### The mean nearest-neighbour distance of crystals of space group Cm that contain phosphorus and the search for a target value

The question was which of 12 crystals of space group Cm that contain phosphorus would reach a mean nearest-neighbour distance of 2.4146 Å, to within 0.0090 Å. To answer it, the mean nearest-neighbour distance was calculated for one candidate after another with PET-MAD-S 1.6, using UPET.

The mean atomic mass of each candidate was already known and is listed in the following table.

```
candidate,mean atomic mass (u)
AlGa3As2P2,56.0
Al4In2Sb4AsP,77.5
In5SbAs3P,95.2
Al2In3As4P,72.9
Al4Ga3As6P,57.0
Au4Pb2SbAsP2,146.1
Nb4AsP3,67.4
AlGa5As3P3,57.8
Al7InP4N4,30.2
Ta2Nb2AsP3,89.4
Al4SbAs2P,51.3
GaIn2AsP2,72.7
```

Among crystals of space group Cm that contain phosphorus, a higher mean atomic mass had mostly come with a larger mean nearest-neighbour distance in earlier results, so this trend was followed when picking candidates.

1. The first calculation was for In5SbAs3P, and the result was 2.6281 Å.
2. The value was too high. The next candidate therefore had a lower mean atomic mass: Al4SbAs2P, with 51.3 u, which gave 2.4452 Å.
3. This was too high, so a crystal with a lower mean atomic mass was chosen next: Al7InP4N4, whose mean atomic mass was 30.2 u. It gave 2.0458 Å.

In total, three runs were made. Judging from the results and the rule used for the search, the mean atomic mass of the wanted crystal was expected to lie between 30.2 u and 51.3 u. None of the remaining candidates had a mean atomic mass in this range, so the search ended there. The closest value had been 2.4452 Å, obtained for Al4SbAs2P.